The task is to find which of 11 crystals that contain gallium reaches a minimum direct gap of 2.5 eV ±0.2 eV. Candidates are run one by one with PBEsol in Quantum ESPRESSO.

Earlier calculations give the formation energy of each candidate:

```
candidate          formation energy (eV/atom)
YGa5N6 (Cm)                            −0.685
GaIn2P3 (Cm)                           −0.251
ScGaP2O8 (P-4)                         −2.527
Al3Ga2BN6 (Cm)                         −1.035
AlGa2N3 (R3)                           −0.900
GaInSe2 (Pmn2_1)                       −0.459
Al4GaSb3P2 (R3m)                       −0.229
GaB3SbN3 (R3m)                         −0.429
GaAlP2 (P2/m)                          −0.285
Ca2TaGaO6 (I4/m)                       −2.845
AlGaAg6F12 (R-3m)                      −1.682
```

The choice uses a trend from earlier results for crystals that contain gallium: where the formation energy is higher, the minimum direct gap is mostly smaller. ScGaP2O8 goes first and gives a minimum direct gap of 5.0 eV. Too high. A higher formation energy should help, so Al3Ga2BN6 (−1.035 eV/atom) comes next and yields 3.1 eV. Joining the last two results by a straight line, the target falls at a formation energy of about −0.564 eV/atom. Next is GaInSe2, at −0.459 eV/atom: 1.1 eV. A straight line through the last two results puts the target at a formation energy of about −0.862 eV/atom. Closest among those left is AlGa2N3 (−0.900 eV/atom), which gives 2.6 eV. So this one matches 2.5 eV, and the search ends here.